PBEsol calculations in the unnamed plane-wave code are used to find the share of Si replaced by Sn at which TiSi3O8 (P3m1) has a volume per atom of 27.6 Å³, to within 0.4 Å³. The available settings are 0, 33.3, 66.7 and 100 %, and no runs can be made at other values.

Initial setting 66.7 % gives 24.3 Å³.

The value is below the target, and the direction is not yet known. Second run at 33.3 % gives 21.4 Å³.

The step went the wrong way, so the next run is at 100 %. Result: 27.6 Å³.

That lies close enough to the target of 27.6 Å³, and the search stops here after three runs.